**Pressure as a handle on the minimum direct gap of Cs3LuBr6 (Fm-3m)**

The goal is a minimum direct gap of 4.22 eV, within 0.01 eV, for Cs3LuBr6 (Fm-3m). The setting to adjust is the pressure, and each run uses PBEsol in VASP. The settings that can be run are 0, 0.5, 1 and 1.5 GPa, and nothing in between.

The first run, at 0 GPa, gives 4.05 eV.

Since the starting setting was an extreme one and its result came out too low, the search can only move in one direction. Trying 1 GPa gives 4.17 eV.

Next, a linear estimate from the last two runs gives about 1.42 GPa, so the run is made at 1.5 GPa. It gives 4.21 eV.

This result lies within the tolerance, and the search ends here.